Using MACE-MPA-0 in MACE 0.3.16, I calculated the volume per atom for one candidate at a time, to find which of 11 crystals of space group P4/mmm reaches 13.613 Å³ within 0.300 Å³. For all candidates the mean atomic mass was already available, as follows:

| candidate | mean atomic mass (u) |
|---|---|
| TiNbPb2O6 | 65.12 |
| La2InCu | 114.05 |
| GaAu5P | 155.08 |
| TiTaSiC | 67.23 |
| Hf2CuPt | 153.90 |
| NbW3C4 | 86.56 |
| RbLaSi2O6 | 37.65 |
| TaAl5CuW | 70.41 |
| CaMgO2 | 24.10 |
| TaNbRu2 | 119.00 |
| Ti6AlInC2 | 45.30 |

The search was guided by a trend seen in earlier results for crystals of space group P4/mmm, namely that a higher mean atomic mass mostly comes with a larger volume per atom.

The first calculation, for CaMgO2, gave 12.128 Å³.

That is too low, so I took a crystal with a higher mean atomic mass next: RbLaSi2O6, with a mean atomic mass of 37.65 u. It gave 10.526 Å³.

The result for RbLaSi2O6 moved away from the target, against the rule of thumb, so the mean atomic mass is evidently not all that counts. I continued the search nonetheless. To bring the value up, the next crystal needed a higher mean atomic mass. I took TiTaSiC, with 67.23 u, and the result was 13.620 Å³.

That result identifies the crystal I was looking for, and no further candidates were examined.